## Searching crystals of space group P3m1 that contain oxygen for one with the wanted density

Among 11 crystals of space group P3m1 that contain oxygen, the aim was to find one whose density is 6.40 g/cm³, give or take 0.20 g/cm³. Each candidate was calculated in turn with PBEsol, using VASP. We already have the mean atomic mass for all of them, as listed here.

```
candidate  mean atomic mass (u)
TiSi3O8                      22
Ni2TeO                       65
ZrHfGeO6                     49
Mg3Zn5O8                     33
Hf3SnO8                      65
LaCeO3                       65
CdNiO2                       51
Zn3CuO4                      40
CdCoO2                       51
ScBi3O6                      77
Ni2SO                        41
```

For crystals of space group P3m1 that contain oxygen, previous results suggest that where the mean atomic mass is higher, the density is mostly higher too. I let that guide the search.

The first candidate was LaCeO3, with a density of 7.04 g/cm³. Too high, so I moved to a crystal with a lower mean atomic mass, namely CdNiO2 (51 u), which gave 6.32 g/cm³. This crystal fits the target, so no further candidates needed checking.